Finding a crystal with a given mean nearest-neighbour distance among crystals that contain oxygen

Which of 12 crystals that contain oxygen comes to a mean nearest-neighbour distance of 2.06 Å, within 0.01 Å, is found by calculating the candidates one after another with LDA in SIESTA.

To guide the choice, the table below gives the mean atomic mass of each candidate, which is known in advance.

```
candidate   structure  mean atomic mass (u)
MgZnSn2O6          R3                    42
ZnGa4CdO8       F-43m                    42
BaSrPb2O6        Cmmm                    74
NbFeSn2O6      P4/mmm                    48
Zr3TiO8         I-42m                    37
TiGe3O8          Immm                    33
CoNiO2           R-3m                    37
MgSiO3           Cmcm                    20
CdAl2O4        spinel                    33
Mg3SnO4            Cm                    32
Nb2O5            P2/m                    38
BaTiSnPbO6      F-43m                    61
```

Earlier results for crystals that contain oxygen show that those with a higher mean atomic mass mostly have a larger mean nearest-neighbour distance as well. This trend guides the choice among the candidates. The calculation for MgZnSn2O6, the first candidate, gives 2.02 Å. This is too low, so the next candidate should have a higher mean atomic mass: NbFeSn2O6, with 48 u. It gives 2.05 Å. With this, the target of 2.06 Å is met within the tolerance, and the search among the crystals is over.